We want the mean nearest-neighbour distance of ZnSe (zinc blende) to be 2.429 Å, within 0.001 Å. The question is which pressure gives this. Calculations with r2SCAN in the unnamed code answer it. A calculation is possible at 0, 0.5, 1 and 2 GPa, but at no other setting.

The first setting is 0 GPa. The value there is 2.453 Å.

The value so far is too high. We know that pressure usually brings the atoms closer together. So the next setting is 1 GPa, on the side this points to. It gives 2.441 Å.

Draw a straight line through the last two results. It meets the target near 2.00 GPa. We run at 2 GPa, the closest setting. The result is 2.430 Å.

The target of 2.429 Å is reached within the tolerance. The search ends after three runs.

The table below lists all runs described above, in the order in which they were made.

| pressure (GPa) | mean nearest-neighbour distance (Å) |
|---|---|
| 0 | 2.453 |
| 1 | 2.441 |
| 2 | 2.430 |